## Candidates among films with (11-20) faces for a required surface energy

A surface energy of 1.36 J/m², within 0.05 J/m², was sought among 10 films with (11-20) faces by calculating one candidate at a time with PBEsol in VASP. Values of the mean nearest-neighbour distance, obtained in earlier calculations, are available for all candidates and are listed below.

```
candidate	crystal structure	film	mean nearest-neighbour distance (Å)
Cs2PtC2(11-20)	P-3m1	11.2 Å	2.14
In3SbPN(11-20)	P3m1	6.1 Å	2.38
Pb2TeSe(11-20)	R-3m	4.4 Å	2.87
Al2GaN3(11-20)	P3m1	4.7 Å	1.83
Hf2SN2(11-20)	P6_3/mmc	3.6 Å	2.11
LiTaO3(11-20)	R3c	10.3 Å	1.90
NiAuPdSn(11-20)	P3m1	8.0 Å	2.50
In2TeSe(11-20)	R-3m	6.4 Å	2.88
ZnCd3Se2S2(11-20)	R3m	4.1 Å	2.42
CdPbSeS(11-20)	R3m	8.0 Å	2.61
```

For films with (11-20) faces, earlier results indicate that the surface energy is mostly lower where the mean nearest-neighbour distance is larger. This was taken into account when the candidates were chosen.

1. A value of 0.40 J/m² was obtained for the first candidate, In2TeSe(11-20).
2. As the value fell short of the target, In3SbPN(11-20), whose mean nearest-neighbour distance is smaller at 2.38 Å, was calculated next and gave 0.43 J/m².
3. This result is too low, so a candidate with a smaller mean nearest-neighbour distance was taken next: LiTaO3(11-20), with a mean nearest-neighbour distance of 1.90 Å. It gave 1.34 J/m².

The result matches the target of 1.36 J/m², and the search among the crystals was ended.